# Electron affinity of films that contain sulfur: search for a target value

This section searches 9 films that contain sulfur for an electron affinity of 3.86 eV, within 0.02 eV. Calculations are done individually with CP2K, using LDA. The input structures were relaxed with PBE prior to this work. Values of band gap for each candidate, from earlier calculations, are listed below.

```
candidate	crystal structure	film	band gap (eV)
Cd3TeSeS(010)	Cm	8.8 Å	1.35
ZnS(11-20)	R3m	7.7 Å	2.41
In2CS(11-20)	R3m	3.8 Å	0.96
Al2CS(11-20)	R3m	3.5 Å	1.95
Na2Bi2TeS3(010)	Cm	6.3 Å	0.36
Cd3SeS2(11-20)	P3m1	4.3 Å	1.99
CuAsS(010)	Pnma	5.7 Å	0.87
MgZnSeS(11-20)	P3m1	8.1 Å	2.40
PbS(10-10)	P6_3mc	3.6 Å	0.77
```

Earlier results show that electron affinities of films that contain sulfur mostly fall as their band gaps rise. The choice of candidates follows this.

ZnS(11-20) is calculated first and gives 3.82 eV.

The result falls short of the target. The next candidate has a smaller band gap: MgZnSeS(11-20) (2.40 eV), which gives 3.85 eV.

The crystal therefore matches the target, and no further candidates are needed.